Here we search for the strain along [001] under uniaxial stress at which the volume per atom of Ga2CdS4 (spinel) equals 20.241 Å³ to within 0.006 Å³, using r2SCAN in VASP. We can only run the calculation at -2.4, -1.2, 0, +1.2 and +2.4 %.

To begin with, we calculate at 0 % and get 20.208 Å³. So far the result is too low. We know that stretching a crystal usually gives it more volume, and that points the search toward +2.4 %. The run with +2.4 % gave 20.273 Å³. A straight line through the last two runs reaches the target at about +1.2 %. The nearest available setting is +1.2 %, which gives 20.239 Å³. This meets the target of 20.241 Å³ within the tolerance, so no further runs are needed.